### Which of the crystals of space group P4mm has the target shear modulus?

We look for a crystal with a shear modulus of 165.4 GPa, give or take 6.0 GPa, among 10 crystals of space group P4mm. The shear modulus is computed for one candidate after another, with PBEsol in GPAW.

The table below lists the mean nearest-neighbour distance for each candidate, taken from earlier calculations.

| candidate | mean nearest-neighbour distance (Å) |
|---|---|
| Rb2Mg2SbP | 3.015 |
| TiNbAlW | 2.737 |
| Na2Ag2TeSe | 2.882 |
| Na2Zn2SeC | 2.444 |
| K2Ag2TeSe | 2.998 |
| Li2Ag2TeSe | 2.738 |
| TiTaAlW | 2.741 |
| NbWSi3Ge | 2.637 |
| WMoSi2Ge2 | 2.623 |
| TiWSi2Ge2 | 2.661 |

Past results for crystals of space group P4mm point the way: a larger mean nearest-neighbour distance has mostly come with a lower shear modulus, and the choice follows from that. To start, we calculate TiWSi2Ge2 and get 132.8 GPa. Below the target. WMoSi2Ge2 has a smaller mean nearest-neighbour distance, 2.623 Å, and gives 169.0 GPa. With that, the crystal we were after is found, after two runs.